The search covers 11 crystals of two elements. Target: a minimum direct gap of 9.26 eV, within 0.30 eV. Each run is one HSE06 calculation in VASP 6.6.1 for one candidate. Before these calculations, the structures had been relaxed with PBEsol. For every candidate, we already know the mean atomic mass:

```
candidate         mean atomic mass (u)
BaO2 (I4/mmm)                    56.44
Cs2Pt (P6_3/mmc)                153.63
SiSn (P6_3mc)                    73.40
LiCl (rock salt)                 21.20
WN2 (P-6m2)                      70.62
Si7Ge (Pmm2)                     33.65
HfO2 (fluorite)                  70.16
InBr (Cmcm)                      97.36
SiGe15 (P3m1)                    69.85
MgF2 (Pa-3)                      20.77
SnO2 (P6_3/mmc)                  50.24
```

For crystals of two elements, a higher mean atomic mass mostly means a smaller minimum direct gap. We use this to choose the next candidate.

We calculate SiSn first. It gives 0.97 eV.

This is too low. So the next crystal should have a lower mean atomic mass. We take MgF2, with mean atomic mass 20.77 u. It gives 9.33 eV.

That matches the target. The search stops here.